## Hunting through crystals of space group Amm2 for a target density

Among 15 crystals of space group Amm2, I looked for a density of 6.0 g/cm³ to within 0.2 g/cm³, calculating one candidate at a time with PET-MAD-S 1.6+D3(BJ) in UPET 0.3.1. Each candidate's mean atomic mass was available before the search:

| candidate | mean atomic mass (u) |
|---|---|
| Mg4Te2SeS | 57.9 |
| Al2In2SbP3 | 62.3 |
| ZrHf2SiSe8 | 92.3 |
| NbInF8 | 36.0 |
| GaB5P2N4 | 20.1 |
| HfPbO3 | 86.7 |
| AlB5N6 | 13.8 |
| Mg3Cd5Te8 | 103.5 |
| SrTiO3 | 36.7 |
| Al2Ga2As3N | 54.0 |
| Al4SbP3 | 40.3 |
| Ga4AsP3 | 55.8 |
| KHf2AsO6 | 56.7 |
| GaInAs2 | 83.6 |
| RbAgB2F8 | 30.6 |

Among crystals of space group Amm2, earlier results suggest that a higher mean atomic mass mostly goes with a higher density. That gave me a way to choose.

1. I began with Al4SbP3 and got 3.0 g/cm³.
2. The result is below the target, so I picked GaInAs2, whose mean atomic mass is higher at 83.6 u. It gives 5.5 g/cm³.
3. By a straight line through the last two points, the target should lie at a mean atomic mass near 92.3 u. I chose ZrHf2SiSe8 (92.3 u) and got 6.0 g/cm³.

With this, the search is over: this crystal is the one I was after.